The aim is to find the biaxial strain in the (110) plane at which AlB3N4 (P-4m2) has a minimum direct gap of 2.66 eV, to within 0.05 eV. Calculations use GFN1-xTB in tblite 0.8.0. Calculations can be done at -3, -1.5, 0, +1.5 and +3 % only, which sets the resolution of the answer.

The search begins at 0 %, which gives 2.23 eV.

Too low, but a single run does not tell us the direction. At −3 % the result is 2.68 eV.

With this, the target is met and the search is complete.